Which of 12 crystals of two elements has a band gap of 6.665 eV, within 0.300 eV? The band gap is calculated one candidate at a time with LDA in ABINIT. We already have the mean atomic mass for every candidate, as follows.

| candidate | structure | mean atomic mass (u) |
|---|---|---|
| TiO2 | I4_1/amd | 27 |
| CO2 | P4_12_12 | 15 |
| AlSb | zinc blende | 74 |
| SnS2 | P6_3mc | 61 |
| Si3N4 | P31c | 20 |
| TaP | WC type | 106 |
| LiCl | I4/mmm | 21 |
| MoS2 | R3m | 53 |
| NbN | WC type | 53 |
| NiRh3 | P-6m2 | 92 |
| AgRu3 | P4/mmm | 103 |
| BeO | rock salt | 13 |

The choice is guided by earlier results for crystals of two elements. In these, the band gap is mostly smaller where the mean atomic mass is higher.

The search begins with TaP. The calculated band gap is 0.000 eV. To bring the value up, a crystal with a lower mean atomic mass is chosen. This is TiO2 (27 u), which gives 2.120 eV. This is too low. A crystal with a lower mean atomic mass is next: BeO, with 13 u. It gives 8.604 eV. The linear estimate for the mean atomic mass is about 17 u. CO2 comes closest among the remaining candidates, at 15 u. Result: 6.537 eV. This meets the target of 6.665 eV. The search ends here.